Which of the crystals that contain carbon reaches the wanted formation energy

Calculations with r2SCAN in VASP 6.6.1 are used to find which of 10 crystals that contain carbon has a formation energy of −0.7295 eV/atom. Candidates are taken one by one, and a deviation of up to 0.0600 eV/atom is accepted.

Known values of the volume per atom, from earlier calculations, are listed for each candidate below.

| candidate | volume per atom (Å³) |
|---|---|
| Ti3TaC2 (P6_3/mmc) | 13.004 |
| Si4Ge3Sn2C (Cm) | 21.167 |
| Si8SnC (R3m) | 19.425 |
| NbAlWC (P6_3mc) | 13.813 |
| HfSnCO (R3m) | 17.019 |
| AlWCN (P3m1) | 11.838 |
| Hf2Al3C4 (P6_3/mmc) | 11.678 |
| Nb3B2C (Amm2) | 12.143 |
| Hf3Nb5C2N6 (Amm2) | 11.241 |
| SiSnPbC (Cm) | 22.339 |

Earlier results for crystals that contain carbon show that those with a larger volume per atom mostly have a higher formation energy. This guides the choice of the next candidate.

AlWCN is calculated first. The result is −0.3608 eV/atom.

Too high. The search moves to a smaller volume per atom and takes Hf3Nb5C2N6 (11.241 Å³). Its result is −1.3868 eV/atom.

Since the value is too low, Hf2Al3C4 is chosen next for its larger volume per atom, 11.678 Å³. It gives −0.6956 eV/atom.

This crystal is the one that was looked for, and the search ends after three runs.